### Finding the pressure at which Y2BrNF2 (P-6m2) reaches a target lattice parameter c

For Y2BrNF2 (P-6m2), we look for the pressure that brings the lattice parameter c to 15.27 Å, within 0.02 Å. The runs are done with PET-OMAD-S in UPET. Runs can only be done at 0, 1.5, 3 and 4.5 GPa. Nothing in between is available.

The first run, at 0 GPa, gives 15.58 Å. The value so far is too high. Since pressure usually shortens the lattice parameters, the next run moves to 1.5 GPa, which gives 15.42 Å. A straight line through the two latest runs crosses the target at about 2.9 GPa. The run at 3 GPa, nearest to this, gives 15.28 Å. This meets the tolerance, which ends the search after three runs.